### Pressure required for a target band gap in SnPbO3 (cubic perovskite)

At which pressure does the band gap of SnPbO3 (cubic perovskite) come to 1.74 eV, within 0.03 eV? Calculations with PBE in FLEUR MaX-R8.1 answer this. The structures used here come from an earlier relaxation with PBEsol. The available settings are limited to 0, 2, 4 and 8 GPa, and no runs are possible between or beyond them.

At 0 GPa, the first calculation gives 1.57 eV. The starting setting sat at the edge of what is available, and the value it produced is too low. That leaves only settings on one side. Running 2 GPa next gives 1.72 eV. This is within the tolerance, so the search ends here after two runs.